Searching sulfur vacancies in crystals that contain sulfur for a chosen defect formation energy

Here the question is which of 11 sulfur vacancies in crystals that contain sulfur reaches a defect formation energy of 3.567 eV, within 0.020 eV. We answer it by calculating one candidate after another with PBE+D3(BJ) in GPAW 26.7.0. The table below collects the maximum shift of a host atom of every candidate, taken from earlier calculations.

```
candidate   crystal structure                                      defect  max. shift of a host atom (Å)
W3MoSe3S5                  Cm   S vacancy (site 5 of 5), cell of 23 atoms                          0.055
TaMoS4                  P-6m2  S vacancy (next to 3 Mo), cell of 23 atoms                          0.061
Ga3InS4                  P3m1   S vacancy (site 3 of 4), cell of 31 atoms                          0.180
W2Mo2Se5S3               P3m1   S vacancy (site 3 of 3), cell of 35 atoms                          0.091
GaInSeS                   R3m                 S vacancy, cell of 27 atoms                          0.223
NbWS4                   P-6m2  S vacancy (next to 3 Nb), cell of 23 atoms                          0.270
W4Se3S5                    Pm   S vacancy (site 2 of 5), cell of 23 atoms                          0.047
MoSeS                    P3m1   S vacancy (site 4 of 4), cell of 35 atoms                          0.089
TaW3SeS7                 P3m1   S vacancy (site 2 of 7), cell of 35 atoms                          0.038
VMoSeS3                  P3m1   S vacancy (site 3 of 3), cell of 23 atoms                          0.033
W3MoS8                   Pmm2   S vacancy (site 1 of 4), cell of 23 atoms                          0.051
```

For sulfur vacancies in crystals that contain sulfur, earlier results link a larger maximum shift of a host atom to a lower defect formation energy in most cases, and the search relies on this link.

The first candidate is the S vacancy in GaInSeS, and its defect formation energy is 3.366 eV.

That is too low, so the next candidate has a smaller maximum shift of a host atom: the S vacancy in Ga3InS4, at 0.180 Å. It gives 3.233 eV.

Contrary to the rule of thumb, the S vacancy in Ga3InS4 takes the result further from the target. The maximum shift of a host atom evidently does not decide everything, and we continue. To raise the result, the next candidate is the S vacancy in TaMoS4, whose maximum shift of a host atom of 0.061 Å is smaller. It gives 3.570 eV.

This matches the target of 3.567 eV, and the search stops after three runs.